**Searching crystals that contain magnesium for a target density**

Which of 9 crystals that contain magnesium has a density of 4.6 g/cm³, within 0.2 g/cm³? The density is calculated with r2SCAN+rVV10 in the unnamed plane-wave code, one candidate at a time. The table gives the known mean atomic mass for every candidate.

| candidate | structure | mean atomic mass (u) |
|---|---|---|
| MgSnSb2 | P-4m2 | 96.6 |
| MgS | zinc blende | 28.2 |
| MgPb2Se3 | Cmmm | 112.6 |
| MgHg2O3 | Cmmm | 78.9 |
| MgSe2 | Pa-3 | 60.7 |
| Mg3PbO4 | Pm | 43.0 |
| MgO2 | Pa-3 | 18.8 |
| MgH2 | CdCl2 type | 8.8 |
| MgO | Cmcm | 20.2 |

Among crystals that contain magnesium, a higher mean atomic mass has mostly gone with a higher density in earlier results, and the choice follows this. For MgPb2Se3, tried first, the density comes out at 5.9 g/cm³. To come down, the search turns to a lower mean atomic mass: MgSnSb2 (mean atomic mass 96.6 u) yields 4.7 g/cm³. This crystal is therefore the answer, found after two runs.